## Finding the biaxial strain in its plane that gives VSe2 (single layer) a chosen ionisation energy

The question is which biaxial strain in its plane gives VSe2 (single layer) an ionisation energy of 5.591 eV, with a tolerance of 0.002 eV. Runs with PBE in VASP 6.6.1 settle it. Our calculations admit no settings other than -1, 0, +1 and +2 %.

We start the search at 0 %, which gives 5.551 eV. We are below the target but cannot yet tell which way to move, so we calculate at +1 % as well. This gives 5.587 eV. The direction is correct, yet the step falls short. The next run, at +2 %, lies further on and yields 5.591 eV. This meets the target 5.591 eV within the tolerance and ends the search after three runs.